This search looks for the biaxial strain in the (0001) plane giving AlGa2N3 (P3m1) a density of 5.310 g/cm³, with a tolerance of 0.008 g/cm³. Each run is a PBEsol calculation in VASP 6.6.1. We can run at -1.5, -1, -0.5 and 0 % and at no other settings.

Starting at -1 %, the result is 5.294 g/cm³.
-1.5 % was chosen next because stretching a crystal usually lowers its density and the last value was too low. It comes out at 5.334 g/cm³.
Search ends without a match. The target of 5.310 g/cm³ falls between the results for -1.5 % and -1 %, adjacent settings, and both miss by more than the tolerance. Best available: -1 %, giving 5.294 g/cm³. Linear interpolation puts the target at roughly -1.20 %.